### Determination of the biaxial strain in the (001) plane required for a target band gap in SrWO4 (I4_1/a)

Calculations at the r2SCAN level with VASP 6.6.1 were used to find the biaxial strain in the (001) plane for which the band gap of SrWO4 (I4_1/a) equals 4.920 eV to within 0.007 eV. The available settings are restricted to -4.5, -3, -1.5 and 0 %.

A value of 4.845 eV resulted from the initial run at 0 %. The first run was performed at an end of the range of settings and fell short of the target. The remaining candidates therefore lay on one side only, and the calculation was repeated with −1.5 %, giving 4.877 eV. A linear estimate from the previous two runs suggests −3.5 %. Accordingly, −3 % was chosen as the nearest available setting, yielding 4.922 eV. This is within the tolerance, and the search was therefore ended.

All runs described above are listed in the following table in the order in which they were performed.

| strain (%) | band gap (eV) |
|---|---|
| 0 | 4.845 |
| −1.5 | 4.877 |
| −3 | 4.922 |